# Finding the biaxial strain in the (001) plane that gives Al4As3P (Amm2) a chosen band gap

The band gap of Al4As3P (Amm2) should come to 1.987 eV, within 0.008 eV. The question is which biaxial strain in the (001) plane achieves this. Runs with HSE06 in PySCF are used to find out. All structures had first been relaxed with PBE. The search is limited to 0, +0.75, +1.5 and +2.25 %. Runs cannot be made at any other setting.

A first calculation at +2.25 % gives 1.905 eV. Run one sat at the edge of the available settings. It came out too low. The remaining candidates all lie on one side. Next is +0.75 %. Its value is 2.049 eV. The last two runs define a straight line. It meets the target near +1.40 %. The run is made at +1.5 %, the nearest setting, and gives 1.985 eV. The target is met. The search ends here, after three runs.